## Screening crystals that contain ytterbium for a given maximum zone-centre phonon frequency without LO shift

The aim is to find, among 11 crystals that contain ytterbium, one with a maximum zone-centre phonon frequency without LO shift of 378.69 cm⁻¹ to within 8.00 cm⁻¹. Each candidate is calculated in turn with PBE in VASP.

The following table gives the known mean atomic mass for all candidates.

| candidate | structure | mean atomic mass (u) |
|---|---|---|
| YbS | rock salt | 102.56 |
| NaYbSe2 | R-3m | 88.50 |
| Yb2SO | P4/mmm | 98.54 |
| YbMg2BiSb | P3m1 | 110.48 |
| NaYbTe2 | R-3m | 112.81 |
| YbSe | rock salt | 126.01 |
| YbO | rock salt | 94.52 |
| NaYbS2 | R-3m | 65.04 |
| YbNi2SiGe | I4mm | 78.23 |
| YbScSi2 | Amm2 | 68.54 |
| YbMg2Bi2 | P-3m1 | 127.92 |

Candidates are chosen using a trend seen in earlier results for crystals that contain ytterbium. Those with a higher mean atomic mass mostly show a lower maximum zone-centre phonon frequency without LO shift. The first result, for YbMg2BiSb, is 224.40 cm⁻¹. The value is short of the target, so we pick YbScSi2, whose mean atomic mass is lower at 68.54 u. The calculation gives 384.06 cm⁻¹. The result is close enough to 378.69 cm⁻¹, and this crystal completes the search.